For W (bcc), the share of W replaced by In is varied until the mean nearest-neighbour distance comes to 2.82 Å within 0.02 Å. Method: PBE, program: Quantum ESPRESSO. Only the settings 0, 25, 50, 75 and 100 % are available for calculation.

Starting at 75 %, a value of 3.05 Å is found. Result too high. A second setting, 50 %, is tested to fix the direction. It gives 2.88 Å. Right direction, too short a step. A run further on, at 25 %, gives 2.81 Å. The value is within the tolerance, and the search was stopped here, after three runs.